Among 12 crystals of space group R-3m, we look for one whose transverse speed of sound equals 3.771 km/s within 0.080 km/s. MACE 0.3.16 calculates the transverse speed of sound at the MACE-MPA-0 level for one candidate at a time. Below, the table shows the mean atomic mass already available for all candidates.

```
candidate    mean atomic mass (u)
LaZnPO                         63
GaP                            50
In2Fe3Mo3                      86
Sn2SO3                         53
Y2CO                           51
LuSiO                          73
Pt3Ru2                        157
Hf5As4C                       120
CuAg                           86
Mn2CdFe4Pb                     82
InAuS2                         94
La4HfTi3O14                    50
```

Within crystals of space group R-3m, a higher mean atomic mass mostly means a lower transverse speed of sound, as earlier results show. This trend steers the selection. The first calculation, for LuSiO, returns a transverse speed of sound of 3.260 km/s. Too low. The next choice is Y2CO, with a lower mean atomic mass of 51 u, and it returns 3.725 km/s. This crystal meets the target of 3.771 km/s, so the search ends after two runs.